This experiment determines, with PBE0@PBE in GPAW, the strain along [010] under uniaxial stress at which WMoO6 (Pm) has a band gap within 0.030 eV of 3.975 eV. Geometries were taken from a prior relaxation with rVV10. Only the settings -2.4, -1.2, 0, +1.2 and +2.4 % are available for the calculations.

The first run is made at 0 % and gives 3.732 eV. With the result below the target and only one point available, a probe at +1.2 % follows and yields 3.600 eV.

Estimate (straight line through the last two runs): about -2.2 %. Next run at -2.4 %, nearest available. Result: 3.968 eV. That lies within the tolerance, and no further runs are needed.